**Screening crystals of two elements for a given minimum direct gap**

Target: a minimum direct gap of 2.3 eV, within 0.1 eV, among 9 crystals of two elements. Candidates are computed one by one using PBE in VASP 6.6.1. Relaxation of the structures was done earlier with r2SCAN. Known values of the mean atomic mass for the candidates:

```
candidate    structure  mean atomic mass (u)
SiC        zinc blende                 20.05
Ge3N4            Fd-3m                 39.13
SiGe              P3m1                 50.36
In2O3            P-3m1                 55.53
SiGe5            I-4m2                 65.21
Nb2O5             Pbam                 37.97
CdSe          wurtzite                 95.69
La2O3            P-3m1                 65.16
Nb2O5           I4/mmm                 37.97
```

Following earlier results for crystals of two elements, in which a higher mean atomic mass mostly came with a smaller minimum direct gap, the choice is made accordingly.

For In2O3, the first candidate, the result is 0.8 eV. Since the value is too low, we pick Nb2O5 (Pbam) with its lower mean atomic mass (37.97 u) and obtain 2.7 eV. From a straight line through the last two points, the mean atomic mass should be near 41.67 u. We choose Ge3N4, with 39.13 u, and obtain 2.3 eV. That matches 2.3 eV within tolerance, and this crystal is the one looked for, found after three runs.